We looked for the biaxial strain in the (10-10) plane at which the mean nearest-neighbour distance of Ba3SrTa2O9 (P6_3/mmc) comes to 2.137 Å, give or take 0.001 Å. All runs were done with PET-OMAD-S+D3(BJ) in UPET 0.3.1. Runs exist for -2.4, -1.6, -0.8 and 0 % and for no other settings.

The first run, at -0.8 %, gives 2.139 Å. So far the result is too high. We know that stretching a crystal usually moves its atoms apart, so the search moves to -1.6 %. That run gives 2.136 Å. That is within the tolerance, so the search stops here.